Which of these 13 crystals that contain hafnium has a bulk modulus of 179 GPa, within 6 GPa? I answered this with SevenNet-0+D3(BJ) calculations in SevenNet 0.13.0, one candidate after another.

I list the mean nearest-neighbour distance of each candidate here, as known from earlier calculations.

| candidate | structure | mean nearest-neighbour distance (Å) |
|---|---|---|
| KLaHf2O6 | Pmm2 | 2.190 |
| HfGeO4 | C2/m | 1.850 |
| NaHf2BiO6 | P4/mmm | 2.198 |
| HfTiBrN2Cl | Pm | 2.209 |
| ZrHfS4 | I-4m2 | 2.522 |
| ZrHf2TiS8 | P2/m | 2.495 |
| ZrHfSe4 | I-4m2 | 2.647 |
| HfSi2GeO8 | Cmm2 | 1.830 |
| ZrHfO4 | I-4m2 | 2.076 |
| SrHfTaNbO8 | Cm | 1.978 |
| HfGeO4 | Pc | 1.876 |
| ZrHfCl8 | P2 | 2.397 |
| Ba4Zr2HfPbO12 | I4/mmm | 2.277 |

Earlier results for crystals that contain hafnium show that those with a larger mean nearest-neighbour distance mostly have a lower bulk modulus. I use this to guide the choice.

Starting with HfSi2GeO8, I obtain a bulk modulus of 252 GPa.

To bring the value down I go to a larger mean nearest-neighbour distance: KLaHf2O6 at 2.190 Å gives 152 GPa.

Going by a straight line through the last two results, the target lies near a mean nearest-neighbour distance of 2.093 Å. The closest remaining candidate is ZrHfO4, at 2.076 Å, which gives 177 GPa.

So this is the one, found after three runs.